The target is a density of 3.966 g/cm³ for RbLaS2 (R-3m), with a tolerance of 0.010 g/cm³. The setting to be varied is the biaxial strain in the (10-10) plane. All runs use PBEsol in the unnamed code. Runs are possible at -2.4, -1.2, 0, +1.2 and +2.4 %, and at no other setting.

At −2.4 %, the starting point, the value is 4.159 g/cm³. The current value is too high. We recall that stretching a crystal usually lowers its density. This points to 0 % as the next setting, and the calculation gives 4.028 g/cm³. The last two runs define a straight line. It meets the target at roughly +1.1 %. The closest setting available is +1.2 %, with a result of 3.964 g/cm³. This lies within the tolerance of the target, so the search ends.